# Pressure as a control parameter for the band gap of MgGe2SnO4 (P4mm)

At which pressure does the band gap of MgGe2SnO4 (P4mm) reach 2.60 eV, within 0.02 eV? This section answers the question with GLLB-SC calculations in GPAW. The geometries had been optimized with rVV10 prior to the calculations reported here. Calculations are available only at 0, 1.5, 3 and 6 GPa.

The search starts at 0 GPa, where the result is 2.81 eV.

A value that is too high at the extreme setting of the range leaves only one direction open. The search continued with 3 GPa and obtained 2.61 eV. The value falls within the tolerance, which ends the search after two runs.